## Selection among crystals of space group P-4m2 that contain oxygen by bulk modulus

Calculations with MACE-MPA-0 in MACE 0.3.16 are used to find, among 9 crystals of space group P-4m2 that contain oxygen, one with a bulk modulus of 43.1 GPa within 5.0 GPa. Each calculation treats a single candidate. The following table lists the candidates together with their mean nearest-neighbour distance, taken from earlier calculations.

| candidate | mean nearest-neighbour distance (Å) |
|---|---|
| Na3Ag3I2O2 | 2.506 |
| Cs2K3CuTeO2 | 2.621 |
| MgCuO2 | 1.969 |
| Cu2SO | 2.056 |
| Zn3CdTe2O2 | 2.328 |
| Al2CO | 1.933 |
| Lu2TaNbSi4O16 | 1.727 |
| ZrHfSn2O8 | 2.078 |
| La5Y3H8O8 | 2.348 |

Among crystals of space group P-4m2 that contain oxygen, a larger mean nearest-neighbour distance has mostly gone with a lower bulk modulus in earlier results, and the choice is made accordingly.

Starting with Al2CO, one obtains 173.7 GPa.

Too high a result calls for a larger mean nearest-neighbour distance. The candidate Cs2K3CuTeO2, at 2.621 Å, gives 20.2 GPa.

The last two results, connected by a straight line, point to a mean nearest-neighbour distance of about 2.518 Å. The next candidate is therefore Na3Ag3I2O2, whose mean nearest-neighbour distance of 2.506 Å is closest. Its result is 42.2 GPa.

The crystal thus meets the target of 43.1 GPa, and no further candidate is examined.